## Pressure required for a given elastic constant C12 of NbAs (I4_1md)

Target: an elastic constant C12 of 199 GPa for NbAs (I4_1md), within 2 GPa. Variable: pressure. Method: PBEsol in VASP 6.6.1. The settings at which a run can be performed are 0, 2.5, 5 and 10 GPa, and no intermediate values are available.

Run 1 is made at 0 GPa. Result: 155 GPa. Because the starting setting lies at the edge of the range and its result is too low, the remaining settings all lie on one side. Of these, 2.5 GPa is run next and yields 166 GPa. The last two runs define a straight line that meets the target at about 10.0 GPa. At 10 GPa, the nearest setting available, the result is 199 GPa. This is within the tolerance of the target, and the search stops after three runs.